### Matching a wanted minimum direct gap within a set of crystals that contain silicon

Among 9 crystals that contain silicon, one was sought whose minimum direct gap came to 3.691 eV, to within 0.200 eV. The candidates were calculated one by one with rSCAN, using GPAW. All structures used here had first been relaxed with r2SCAN. Already known for all candidates was the mean atomic mass, as shown in the following table.

| candidate | mean atomic mass (u) |
|---|---|
| Si3SnO8 (Fmm2) | 27.58 |
| Si3GeO8 (Fmm2) | 23.74 |
| TiSiGeO6 (P2) | 27.18 |
| HfSi3O8 (Fmm2) | 32.56 |
| HfSiC2 (R3m) | 57.65 |
| Si7Ge (Pm) | 33.65 |
| Mg2Si (antifluorite) | 25.56 |
| Si3Ge3N8 (P-6) | 29.59 |
| CrSi2 (P6_422) | 36.06 |

For crystals that contain silicon, earlier work had found that the minimum direct gap tended to be smaller when the mean atomic mass was higher. This served as a guide in choosing candidates.

Starting with CrSi2, the calculation gave 0.762 eV.

Too low a value led to Si3GeO8, whose mean atomic mass of 23.74 u was lower. The calculation gave 5.550 eV.

A linear estimate from the last two results placed the target near a mean atomic mass of 28.52 u. The closest remaining candidate was Si3SnO8, with 27.58 u, which gave 4.250 eV.

By a linear estimate through the last two results, the target lay at a mean atomic mass of about 29.23 u. Of those not yet calculated, Si3Ge3N8, at 29.59 u, came closest. It gave 3.821 eV.

With this, the crystal in question had been found, and the search concluded.